**Selecting one of the films that contain selenium by its surface energy**

In this exercise, the surface energy of 9 films that contain selenium is calculated candidate by candidate with LDA in VASP, until one is found at 0.47 J/m² within 0.02 J/m². We begin from the values of mean nearest-neighbour distance found in earlier calculations, which are given for each candidate in the table.

```
candidate       crystal structure    film  mean nearest-neighbour distance (Å)
GaTlSe2(100)               I4/mcm   7.8 Å                                 2.60
CrCuSe2(11-20)                R3m   7.3 Å                                 2.34
Sb4Te3Se3(010)                 Cm   4.1 Å                                 2.63
Zn2TeSe(11-20)               P3m1   4.1 Å                                 2.39
MgSe(001)               rock salt  10.9 Å                                 2.65
TaSeN(010)                 P2_1/c   8.6 Å                                 2.17
Zn4SeS3(11-20)               P3m1   3.8 Å                                 2.23
SeS(001)                   P4/mmm   8.2 Å                                 2.63
Ge2Sb2Se5(010)                 Cm   5.6 Å                                 2.54
```

The choice is guided by a tendency seen in earlier results for films that contain selenium: a larger mean nearest-neighbour distance mostly goes with a lower surface energy. The first calculation, for Zn2TeSe(11-20), yields a surface energy of 0.35 J/m². This is too low, so a crystal with a smaller mean nearest-neighbour distance is taken next: Zn4SeS3(11-20), with a mean nearest-neighbour distance of 2.23 Å. It gives 0.48 J/m². The value is within the tolerance of the target, and this crystal is the one sought.